Which of the 10 crystals that contain aluminium has a minimum direct gap within 0.100 eV of 1.178 eV? I calculated the candidates in turn with PBE+D3(BJ), using GPAW. For each candidate, the mean nearest-neighbour distance from earlier calculations is as follows.

```
candidate                  mean nearest-neighbour distance (Å)
AlBiO3 (cubic perovskite)                                 2.04
LuAlO3 (P6_3/mmc)                                         1.94
NbAlBr2N2 (Pm)                                            2.19
MgAl2H8 (P-3m1)                                           1.64
AlBiS3 (P3m1)                                             2.43
Al2Se3 (P-3m1)                                            2.51
AlGaInAs3 (P3m1)                                          2.49
AlGaTe2 (P3m1)                                            2.58
AlGa4InAs6 (Cm)                                           2.47
YAlO3 (P3m1)                                              1.96
```

Earlier results for crystals that contain aluminium show that those with a larger mean nearest-neighbour distance mostly have a smaller minimum direct gap, and this is used to guide the choice of candidates.

For the first candidate, YAlO3, the minimum direct gap comes out as 3.062 eV.

Since the result is above the target, I chose a crystal with a larger mean nearest-neighbour distance, namely AlBiS3 (2.43 Å), which gave 1.574 eV.

Draw a straight line through the last two points. It reaches the target at a mean nearest-neighbour distance of roughly 2.56 Å. AlGaTe2, at 2.58 Å, is the closest match left. It gives 0.994 eV.

A linear estimate from the last two results points to a mean nearest-neighbour distance near 2.53 Å. The closest remaining candidate is Al2Se3, at 2.51 Å, which gives 1.132 eV.

This crystal is therefore the one that was sought.